The aim is to find the pressure at which CoRuSi4 (P4/mmm) has a mean nearest-neighbour distance of 2.3187 Å, to within 0.0030 Å. Calculations use PBE in Quantum ESPRESSO. Calculations can be done at 0, 4, 8, 12 and 16 GPa only, which sets the resolution of the answer.

At 16 GPa, the first result is 2.2778 Å. The current result is too low, and pressure usually brings the atoms closer together. The search accordingly continues with 12 GPa and obtains 2.2904 Å. A straight line through the last two runs reaches the target at about 3.0 GPa. The nearest available setting is 4 GPa, which gives 2.3192 Å. The result is close enough to 2.3187 Å, and no further runs are needed.

All runs so far are collected below in the order they were carried out.

| pressure (GPa) | mean nearest-neighbour distance (Å) |
|---|---|
| 16 | 2.2778 |
| 12 | 2.2904 |
| 4 | 2.3192 |